The task is to find, among 11 crystals of two elements, a crystal whose Fermi velocity lies within 0.20 ×10⁵ m/s of 3.78 ×10⁵ m/s. Candidates are calculated one after the other with PBEsol in Quantum ESPRESSO.

The following table lists the mean nearest-neighbour distance of each candidate, taken from earlier calculations.

```json
[
  {"candidate": "LiIr", "structure": "WC type", "mean nearest-neighbour distance (Å)": 2.64},
  {"candidate": "ZnTe", "structure": "rock salt", "mean nearest-neighbour distance (Å)": 2.83},
  {"candidate": "CaTl3", "structure": "Cu3Au type", "mean nearest-neighbour distance (Å)": 3.36},
  {"candidate": "CuSe", "structure": "rock salt", "mean nearest-neighbour distance (Å)": 2.52},
  {"candidate": "CuPt2", "structure": "CdI2 type", "mean nearest-neighbour distance (Å)": 2.61},
  {"candidate": "ZnO", "structure": "CsCl type", "mean nearest-neighbour distance (Å)": 2.29},
  {"candidate": "AgPt", "structure": "WC type", "mean nearest-neighbour distance (Å)": 2.76},
  {"candidate": "Pd2Si", "structure": "antifluorite", "mean nearest-neighbour distance (Å)": 2.45},
  {"candidate": "TlPd3", "structure": "I4/mmm", "mean nearest-neighbour distance (Å)": 2.80},
  {"candidate": "SbO2", "structure": "fluorite", "mean nearest-neighbour distance (Å)": 2.27},
  {"candidate": "InMo3", "structure": "Fm-3m", "mean nearest-neighbour distance (Å)": 2.77}
]
```

Among crystals of two elements, a larger mean nearest-neighbour distance has mostly gone with a higher Fermi velocity in earlier results, and the search uses this as a guide.

The search starts with ZnTe, which gives a Fermi velocity of 6.73 ×10⁵ m/s. The result lies above the target. The next candidate therefore has a smaller mean nearest-neighbour distance: Pd2Si, at 2.45 Å, which gives 5.61 ×10⁵ m/s. This is above the target, and SbO2 is chosen next for its smaller mean nearest-neighbour distance of 2.27 Å. It yields 3.74 ×10⁵ m/s. This matches the target of 3.78 ×10⁵ m/s, so the search stops with this crystal.